On the thickness of a film with (001) faces required for a given mean nearest-neighbour distance of CrBr2 (rutile)

For CrBr2 (rutile), the thickness of a film with (001) faces is sought at which the mean nearest-neighbour distance comes to 2.5319 Å, within 0.0010 Å. Each run is a calculation with r2SCAN in the unnamed code. The set of settings at which calculations were possible is limited to 3.7, 5.6, 7.5 and 9.4 Å.

A first run is made at 9.4 Å, giving 2.5559 Å. A value that is too high at an extreme setting leaves only one direction open. Accordingly, 5.6 Å was examined next, and it gave 2.5502 Å. The direction was correct but the step too small. A further run at 3.7 Å yields 2.5313 Å. This lies within the tolerance around the target of 2.5319 Å, and the search ends after three runs.

A summary of all runs, in the sequence in which they were made, is provided below.

| thickness (Å) | mean nearest-neighbour distance (Å) |
|---|---|
| 9.4 | 2.5559 |
| 5.6 | 2.5502 |
| 3.7 | 2.5313 |